The aim is to find the pressure at which the lattice parameter a of CdF2 (fluorite) equals 5.2709 Å to within 0.0080 Å. I use PBEsol calculations carried out with Quantum ESPRESSO. I could only run calculations at 0, 3, 6, 9 and 12 GPa, so the answer is restricted to these settings.

I begin at 6 GPa, where I find 5.3057 Å. At this point my result was too high. It is known that pressure usually shortens the lattice parameters, so the next setting I chose was 9 GPa, and it yielded 5.2688 Å. The result agrees with 5.2709 Å within the tolerance, which concluded the search. In total I made two runs. Interpolated between the runs, the exact value of 5.2709 Å lies at about 8.83 GPa.